The aim was to find the thickness of a film with (11-20) faces at which the minimum direct gap of Al2PN (P3m1) reached 1.408 eV, within 0.030 eV. This was done with r2SCAN calculations in VASP. Before these calculations, the structures had been relaxed using PBE. Only the settings 5.2, 7, 8.7 and 10.5 Å were available for the runs.

A first run was made at 7 Å and gave 1.964 eV.

The value was too high. Since one run alone did not show which way to go, a second run followed at 10.5 Å, giving 1.391 eV.

This was within the tolerance, and the search ended there.